The aim is to find, among 11 crystals of space group P4/mmm, a crystal whose maximum zone-centre phonon frequency without LO shift is 243.10 cm⁻¹ to within 20.00 cm⁻¹. Candidates were calculated one after another using PBEsol in Quantum ESPRESSO.

Earlier calculations provide the mean nearest-neighbour distance for every candidate, as given in the following table.

```
candidate	mean nearest-neighbour distance (Å)
CsPbBrCl2	3.07
Rb2TaNbO6	2.17
Hf2CN	2.28
SrCaPCl	2.85
SrCaPI	3.05
SrCaPBr	2.92
NbRu	2.73
CoPdSi4	2.34
NaLiBr2	2.85
NiRu	2.56
ZrTiSn2O6	2.14
```

For crystals of space group P4/mmm, earlier results indicate that the maximum zone-centre phonon frequency without LO shift is mostly lower where the mean nearest-neighbour distance is larger. The choice of candidates follows this tendency.

For NbRu, the first candidate, the calculated maximum zone-centre phonon frequency without LO shift is 156.90 cm⁻¹. To raise the result, a candidate with a smaller mean nearest-neighbour distance is needed. CoPdSi4, at 2.34 Å, gives 392.40 cm⁻¹. The last two results define a straight line. It reaches the target at a mean nearest-neighbour distance of about 2.59 Å. Among those left, NiRu is closest, at 2.56 Å, and gives 244.00 cm⁻¹. This is the crystal that was looked for, and the search concludes after three runs.